Finding the strain along [100] under uniaxial stress that gives Al2Ga3InAs4P2 (P1) a chosen volume per atom

At what strain along [100] under uniaxial stress does the volume per atom of Al2Ga3InAs4P2 (P1) reach 22.89 Å³, within 0.02 Å³? We answer this with calculations using GFN1-xTB in tblite. Only the following settings are available for runs: -2, -1, 0, +1 and +2 %.

Starting at -2 %, we find 22.79 Å³. Because stretching a crystal usually gives it more volume, a result that is too low points toward -1 %. Running at -1 %, we obtain 22.89 Å³. The value falls within the tolerance, so no further runs are needed. In all, the search took two runs.